### Adjusting the share of Ga replaced by Al to reach a set lattice parameter a in GaCo (CsCl type)

Using PBE in GPAW 26.7.0, we determined the share of Ga replaced by Al required for the lattice parameter a of GaCo (CsCl type) to equal 2.8916 Å within 0.0020 Å. Runs are available at 0, 25, 50, 75 and 100 % and at no other settings.

The first run was performed at 25 % and gave 2.8824 Å. The result lies below the target. To establish the trend, a second point was calculated at 0 %, giving 2.8907 Å. With this value inside the tolerance, the search was concluded.